The question here is which biaxial strain in the (0001) plane gives AlIn3O6 (R3) a minimum direct gap of 2.08 eV, to within 0.01 eV. Calculations with LDA, run in VASP 6.6.1, are used to answer it. Calculations are available only at the following settings: -1.6, -0.8, 0, +0.8 and +1.6 %.

Starting at -1.6 %, the result is 2.12 eV. The value obtained at the extreme setting used first is too high. This leaves only the settings on one side to be examined, beginning with -0.8 %, for which the calculation gives 2.08 eV. With 2.08 eV, the run at -0.8 % meets the target. The answer is therefore -0.8 %, found after two runs.